This page records a search for the pressure at which the mean nearest-neighbour distance of ZnCdO2 (P4/mmm) comes to 2.21 Å, with a tolerance of 0.01 Å. All runs use PBEsol in VASP. The set of possible runs is fixed: 0, 3, 6 and 12 GPa.

A first calculation at 0 GPa yields 2.26 Å. The value so far is too high. Since pressure usually brings the atoms closer together, the next run moves to 6 GPa, which gives 2.23 Å. The linear estimate based on the last two results is about 10.0 GPa, so the next run is at 12 GPa, the nearest available setting. It gives 2.21 Å. That is within the tolerance, and the search is complete.